# Finding the biaxial strain in the (11-20) plane that gives LaAlO3 (R-3c) a set volume per atom

Question: at which biaxial strain in the (11-20) plane does the volume per atom of LaAlO3 (R-3c) reach 10.54 Å³, within 0.02 Å³? Answered with LDA calculations in VASP. The available settings are 0, +1, +2 and +3 %, and no runs can be made at other values.

First run at +3 %: 10.97 Å³. So far the result is too high. Because stretching a crystal usually gives it more volume, the search moves to +2 %. The result there is 10.82 Å³.

A straight line through the last two runs reaches the target at about +0.1 %. Nearest available setting: 0 %, giving 10.54 Å³. That lies close enough to the target of 10.54 Å³, and the search stops here after three runs.